### Screening crystals that contain titanium for a chosen formation energy

Among 15 crystals that contain titanium, one with a formation energy of −0.923 eV/atom, within 0.100 eV/atom, is sought. Candidates are calculated one at a time with PBEsol in VASP.

For each candidate, the volume per atom is known from earlier calculations:

```
candidate,structure,volume per atom (Å³)
TiNb2WO8,Cm,12.5
CeTi,R-3m,20.6
KYTi2O6,P4/mmm,11.4
HfTi3O8,Amm2,10.9
HfTiMo2O8,P2/m,11.3
HfTiC2,P4/nmm,11.2
TiAlIn2SbAs3,Cm,26.6
TiWO5,Pmm2,13.1
TiVO4,Pmc2_1,16.0
Ti8Si5Ge3,Pm,14.7
Zr3Ti3C4,P3m1,13.8
ZrTi3Si4,Pmm2,15.2
ZrTiSnPbO6,R3m,13.3
Zr3TiS8,R-3m,21.7
Ti2Pt2SiGe,P-4m2,16.9
```

For crystals that contain titanium, earlier results link a larger volume per atom to a higher formation energy in most cases, which guides the choice of candidate. The first result, for HfTi3O8, is −3.189 eV/atom. Too low. Moving to a larger volume per atom, the next candidate is CeTi (20.6 Å³), which yields 0.265 eV/atom. Through the last two results, a straight line meets the target near a volume per atom of 17.3 Å³. Ti2Pt2SiGe, with 16.9 Å³, is closest of those left and gives −0.944 eV/atom. Ti2Pt2SiGe gives −0.944 eV/atom, which meets the target.